Which of 15 sulfur-doped crystals has a substitution energy of 1.425 eV, within 0.200 eV? The substitution energy is calculated for one candidate at a time with PBEsol in the unnamed plane-wave code. Values of the change in volume per atom are already available for all candidates from earlier calculations and are summarized in the following table.

| candidate | crystal structure | defect | change in volume (%) |
|---|---|---|---|
| SrN6 | Fddd | S-doped, cell of 42 atoms | 2.37 |
| InAgSe2O8 | C2/m | S-doped, cell of 48 atoms | 2.48 |
| ScInN2 | Pmn2_1 | S-doped, cell of 32 atoms | 3.84 |
| GdTaO4 | C2/c | S-doped, cell of 24 atoms | 4.73 |
| Ga3AlN4 | P3m1 | S-doped, cell of 32 atoms | 4.51 |
| CdSiAs2 | I-42d | S-doped, cell of 32 atoms | −0.03 |
| LaVO4 | P2_1/c | S-doped, cell of 24 atoms | 3.73 |
| MgScGaSnN4 | Pm | S-doped, cell of 32 atoms | 4.27 |
| Ti4NbAl2C3 | R3m | S-doped, cell of 40 atoms | 1.76 |
| Ca2Ga2O5 | Ima2 | S-doped, cell of 36 atoms | 4.54 |
| Si3GeC | Cm | S-doped, cell of 30 atoms | 3.78 |
| Ca2SiO4 | I4/mmm | S-doped, cell of 35 atoms | 6.03 |
| KNbO3 | P4mm | S-doped, cell of 40 atoms | 3.15 |
| Ti4MoN5 | C2/m | S-doped, cell of 30 atoms | 3.87 |
| HfTi7N4 | Amm2 | S-doped, cell of 24 atoms | 4.20 |

For sulfur-doped crystals, earlier results indicate that the substitution energy is mostly higher when the change in volume per atom is larger. The search makes use of this. The first candidate is S-doped Ca2SiO4, with a substitution energy of 6.176 eV. Since the result is too high, the next candidate should have a smaller change in volume per atom. We choose S-doped InAgSe2O8, with 2.48 %, and obtain 1.536 eV. This crystal is therefore the one that was sought, and the search ends after two runs.